Which of the films that contain antimony has the required electron affinity

We seek, among 9 films that contain antimony, a crystal whose electron affinity is 4.134 eV to within 0.030 eV. Each candidate is calculated in turn using PBE in GPAW. Values of band gap for the candidates, known from earlier calculations, are given in the table.

| candidate | crystal structure | film | band gap (eV) |
|---|---|---|---|
| AlGa2SbP2(11-20) | P3m1 | 4.1 Å | 1.8 |
| Al4SbAs2P(11-20) | – | 8 Å, Sb at the surface | 1.0 |
| Na3Sb(10-10) | P6_3/mmc | 4.6 Å | 0.4 |
| BiSb(11-20) | – | 9 Å, Sb at the surface | 0.2 |
| In4SbAsP2(010) | Cm | 10.9 Å | 0.7 |
| Sb4Te3Se3(110) | C2/m | 7.0 Å | 0.9 |
| Al2Ga2InSb5(100) | Imm2 | 6.7 Å | 0.2 |
| Al2GaSb2As(11-20) | P3m1 | 4.3 Å | 1.5 |
| Al2InSb2As(11-20) | P3m1 | 4.4 Å | 1.5 |

For films that contain antimony, earlier results indicate that the electron affinity is mostly smaller where the band gap is larger. The choice of candidates follows this trend.

Start with Al2Ga2InSb5(100). The result is 4.557 eV. The result exceeds the target. We therefore choose In4SbAsP2(010), whose band gap is larger (0.7 eV), and obtain 4.178 eV. Drawing a straight line through the last two points gives a target band gap of about 0.8 eV. The candidate closest to this is Sb4Te3Se3(110), with 0.9 eV. It yields 4.154 eV. The condition is satisfied, and the search is complete after three runs.